The aim here is to find the pressure at which YAlInN3 (Imm2) has a lattice parameter c of 9.53 Å, to within 0.01 Å, using r2SCAN in GPAW. Runs can be carried out at 0, 4, 8 and 16 GPa but not in between or beyond these settings.

We start at 0 GPa, which gives 9.59 Å. So far the value is too high. Since pressure usually shortens the lattice parameters, the next run moves to the side that this points to, with 4 GPa, and gives 9.53 Å. The result falls within the tolerance, which completes the search in two runs.